## A search for a given density among crystals that contain aluminium

The goal is a density of 5.1 g/cm³, within 0.2 g/cm³. There are 11 crystals that contain aluminium to choose from, and each is calculated with r2SCAN in the unnamed plane-wave code only when needed.

Each candidate's mean atomic mass is given below. It does not need to be calculated:

```
candidate            mean atomic mass (u)
TiAlIrW (F-43m)                     112.7
AlCuAg2 (I-4m2)                      76.6
AlIn3AsP3 (Cm)                       67.4
Al4GaAs5 (Cm)                        55.2
Al5Cu (Pmmm)                         33.1
Al4GaB7N12 (P3m1)                    17.6
Ta2Al9W (Fmmm)                       65.7
Sc2AlGa4InO12 (P1)                   35.1
AlGa3AsN3 (Cm)                       44.1
Al2InAs3 (Imm2)                      65.6
Al5Ga6InSb9As3 (Cm)                  82.9
```

In earlier results for crystals that contain aluminium, crystals with a higher mean atomic mass mostly show a higher density. That is the rule used here to select candidates.

The search begins with TiAlIrW, whose density is 12.7 g/cm³. That is too high, so the next candidate should have a lower mean atomic mass: Sc2AlGa4InO12, with 35.1 u. It gives 5.1 g/cm³. Since the result lies within the tolerance, the search is over and this crystal is the one sought.